# Matching a set value of elastic constant C12 in a screen of crystals of three elements

It was to be determined which of 11 crystals of three elements has an elastic constant C12 of 71.3 GPa within 4.0 GPa. Candidates were calculated one after the other using UPET at the PET-OMat-S+D3(BJ) level. The candidates are listed below together with their mean nearest-neighbour distance, taken from earlier calculations.

```
candidate         mean nearest-neighbour distance (Å)
BiSbI6 (R-3)                                    3.039
ZnPbTe2 (P6_3mc)                                2.757
ScIn5N6 (P31m)                                  2.139
Sb2Te2S (R3m)                                   2.897
SnPbBr6 (R3)                                    2.697
Ga8TeSe7 (P3m1)                                 2.479
Ge5SnN8 (R-3m)                                  1.948
Bi6TeSe5 (P3m1)                                 2.965
LiAl5S8 (F-43m)                                 2.300
Zn4Te3Se (P-43m)                                2.544
Sc5InN6 (P4/mmm)                                2.226
```

The selection is guided by earlier results for crystals of three elements, in which a larger mean nearest-neighbour distance mostly went with a lower elastic constant C12.

The search was started with ZnPbTe2. Its elastic constant C12 was found to be 21.6 GPa. The value falls short of the target. Accordingly, Sc5InN6, whose mean nearest-neighbour distance is smaller at 2.226 Å, was calculated next and yielded 85.7 GPa. Drawing a straight line through the previous two results pointed to a mean nearest-neighbour distance of about 2.345 Å. Among those left, LiAl5S8 (2.300 Å) was closest. Its result was 68.8 GPa. The target of 71.3 GPa is thus met within the tolerance, and the search is concluded after three runs.